### On the biaxial strain in the (0001) plane required for a given density of Cd2TeSe (R3m)

For Cd2TeSe (R3m), the biaxial strain in the (0001) plane is sought at which the density comes to 6.096 g/cm³, within 0.010 g/cm³. Each run is a calculation with bond-order in LAMMPS. The set of settings at which calculations were possible is limited to -3.6, -2.4, -1.2 and 0 %.

At 0 %, the initial run yields 5.842 g/cm³. The search has so far produced a value that is too low. As stretching a crystal usually lowers its density, the next run is made at -2.4 %, which returns 6.015 g/cm³. The last two results, joined by a straight line, indicate a setting of about -3.5 %. The next run uses the closest available value, -3.6 %, and gives 6.102 g/cm³. This value meets the target of 6.096 g/cm³ within the tolerance, so no further runs are required.